Using PBE in GPAW, we look for the biaxial strain in the (0001) plane that brings the maximum atomic spin moment of FeSe (NiAs type) to 2.372 μB, within 0.010 μB. The runs are restricted to -1.5, -0.75, 0, +0.75 and +1.5 %. No other settings can be used.

The first run, at −1.5 %, gives 2.181 μB.

With the first run at the end of the available range and its result too low, the search can only move one way. Next is 0 %, which gives 2.270 μB.

On a straight line through the two most recent points, the target would be met at about +1.72 %. The closest available setting, +1.5 %, gives 2.372 μB.

This meets the target of 2.372 μB within the tolerance, so no further runs are needed.